Calculations with PBE in SIESTA are made one candidate at a time to find which of 13 crystals of space group Cmmm has a volume per atom of 11.4 Å³, within 0.5 Å³. Known values of mean atomic mass for all candidates are given below.

| candidate | mean atomic mass (u) |
|---|---|
| CuIr | 127.88 |
| YAg2Te2F | 96.47 |
| In4As3N | 87.26 |
| Al2W | 79.27 |
| WMo2O9 | 43.31 |
| ZrHfTi6Si8 | 48.85 |
| BaSr2Zr3O9 | 48.68 |
| HfMo | 137.22 |
| Mn2InB2 | 49.26 |
| Nb2CN | 52.96 |
| Mn2GaB2 | 40.24 |
| Zn2SeO | 56.43 |
| Mn2AlB2 | 31.70 |

In earlier results for crystals of space group Cmmm, the volume per atom is mostly larger when the mean atomic mass is higher. This relation is used to select the next candidate.

1. First, Al2W is calculated. Its volume per atom is 15.4 Å³.
2. Since the value exceeds the target, a crystal with a lower mean atomic mass is chosen next. This is Nb2CN, at 52.96 u, which gives 11.1 Å³.

This lies inside the tolerance, which identifies this crystal as the one sought.